At which shear strain between [1-100] and [11-20] does the band gap of ZnHgS2 (P3m1) come to 0.24 eV, within 0.01 eV? This was determined from PBEsol calculations in GPAW. Only the settings 0, +2.25, +4.5 and +6.75 % are accessible in the present set of runs.

A first calculation at 0 % results in 0.26 eV. +4.5 % was tried next, because the first run, made at the end of the range of settings, gave a value that was too high and left candidates on one side only. It gave 0.20 eV. The linear estimate from the last two runs is about +1.5 %. Choosing the nearest setting, +2.25 %, gives 0.23 eV. Since this result is within the tolerance, no further runs were needed. In total, the search took three runs.